Calculations with PBEsol in the unnamed code are used to find the biaxial strain in the (0001) plane at which the volume per atom of AlAgS2 (P3m1) comes to 17.52 Å³, within 0.08 Å³. The available runs cover -3, -1.5, 0, +1.5 and +3 % and nothing in between.

Starting from −3 %, the calculation gives 17.11 Å³. So far the result is too low, and stretching a crystal usually gives it more volume. That points the search toward −1.5 %, where the value becomes 17.49 Å³. This lies close enough to the target to end the search.